Finding the biaxial strain in the (0001) plane that gives Zn2SiSnO6 (R3) a target band gap

The aim is to find the biaxial strain in the (0001) plane that brings the band gap of Zn2SiSnO6 (R3) to 4.63 eV, within 0.04 eV. Each run is a GLLB-SC calculation in GPAW. All geometries had been relaxed with PBEsol prior to the calculations reported here. For reference, the available settings are -1.2, 0, +1.2 and +2.4 %, and no others.

At +1.2 %, the first calculation yields 4.28 eV. Since the result is too low and the direction is not yet known, the next run is at -1.2 %. It yields 4.70 eV. With the target bracketed by -1.2 % and +1.2 %, the next setting is 0 %. It yields 4.50 eV. Between -1.2 % and 0 %, two adjacent settings, the result passes the target of 4.63 eV without landing within the tolerance. The nearer one is -1.2 %, which gives 4.70 eV. A linear estimate places the target at about -0.8 %.